We search 10 crystals that contain lanthanum for a band gap of 4.034 eV, within 0.200 eV, calculating one candidate after another with PW91 as implemented in SIESTA. The crystal structures had been relaxed beforehand with PBEsol.

The candidates and their known mean atomic mass are as follows.

| candidate | structure | mean atomic mass (u) |
|---|---|---|
| BaLaSi4 | P6/mmm | 64.8 |
| BaLaAl2Si2 | P6mm | 64.4 |
| La3ReO8 | Cmcm | 60.9 |
| LaTaO4 | Cmc2_1 | 64.0 |
| LaAgW2O8 | C2/m | 61.9 |
| La2CdGeO6 | P4/mmm | 55.9 |
| BaLaAl2Si2 | P6/mmm | 64.4 |
| La2ScAlO6 | I4/m | 44.6 |
| LaScO3 | P2_1/m | 46.4 |
| LaYO3 | P3m1 | 55.2 |

The choice is guided by earlier results for crystals that contain lanthanum: those whose mean atomic mass is higher mostly have a band gap that is smaller.

Our first calculation, for BaLaSi4, yields 0.000 eV. With the result below the target, we try LaScO3, whose mean atomic mass of 46.4 u is lower. Its result is 3.969 eV. So this crystal is the one sought, found in two runs.